Among 11 crystals that contain tungsten, we look for a density of 11.0 g/cm³ within 0.5 g/cm³, computing each candidate with PET-OMAD-S in UPET. For each candidate we already know the mean atomic mass, given below:

```
candidate	mean atomic mass (u)
W3Si4Ge2 (Fmm2)	89.90
TiCuRuW (P4mm)	99.08
TaWMo3 (Cm)	130.53
WMoO6 (P2_1/m)	46.97
WMoPb2O8 (I-4)	68.52
Ta2WN3 (P-6)	97.96
WMoTeO9 (P3m1)	45.95
W2MoN3 (Imm2)	84.28
NbW6 (Fmmm)	170.85
W3Mo (P-1)	161.87
WMoO4 (Pc)	57.30
```

Earlier results for crystals that contain tungsten show that those with a higher mean atomic mass mostly have a higher density. This guides the choice of the next candidate.

Candidate one is NbW6, which yields 17.8 g/cm³. To lower the result, we pick TiCuRuW, whose mean atomic mass is lower at 99.08 u. The calculation gives 11.7 g/cm³. A straight line through the last two results puts the target at a mean atomic mass of about 90.84 u. Among the remaining candidates W3Si4Ge2 comes nearest (89.90 u), and it gives 10.8 g/cm³. This crystal matches the target of 11.0 g/cm³, and the search stops after three runs.